## A search among point defects in crystals that contain silicon for a chosen change in volume per atom

The task is to identify, from 14 point defects in crystals that contain silicon, a crystal whose change in volume per atom equals -3.844 % within 0.200 %. I proceed candidate by candidate, calculating the change in volume per atom with PET-OMAD-S in UPET 0.3.1.

The following table summarises the distance to the site's neighbours of each candidate, taken from calculations carried out earlier.

| candidate | crystal structure | defect | mean distance to neighbours (Å) |
|---|---|---|---|
| LiRh2Si2 | P4/mbm | In-doped, cell of 30 atoms | 2.70 |
| Si5Ge3C2 | R3m | B-doped, cell of 30 atoms | 2.11 |
| WSi2 | I4/mmm | Zn-doped, cell of 48 atoms | 2.63 |
| WMo2Si6 | C222 | Ga-doped, cell of 36 atoms | 2.63 |
| Pt4Si3Ge | Pm | 8.33% As | 2.71 |
| Si2Ge3C | P3m1 | 8.33% Al | 2.37 |
| W3MoSi8 | Cmmm | Al-doped, cell of 24 atoms | 2.63 |
| PdRuSi4 | R-3m | 3.57% As | 2.72 |
| Si2GeC | Pmm2 | 12.5% P | 2.30 |
| Si5Ge | P-3m1 | C-doped, cell of 36 atoms | 1.98 |
| ZnCu2SiSe4 | I-4 | Al-doped, cell of 32 atoms | 2.42 |
| SiGeSn2 | P3m1 | 25% In | 2.76 |
| TiCoSi | P-62m | Nb-doped, cell of 27 atoms | 2.81 |
| TiTaSi2 | P-6m2 | 25% Zr | 2.83 |

Among point defects in crystals that contain silicon, a larger distance to the site's neighbours has mostly gone together with a larger change in volume per atom in earlier results, and I let this guide my choice. A first calculation, for Al-doped ZnCu2SiSe4, gives 0.384 %. This is too high, so I turned to a crystal with a smaller distance to the site's neighbours: C-doped Si5Ge, whose distance to the site's neighbours is 1.98 Å. It gives -3.757 %. With -3.757 %, C-doped Si5Ge lies within the tolerance of the target, and the search ends after two runs.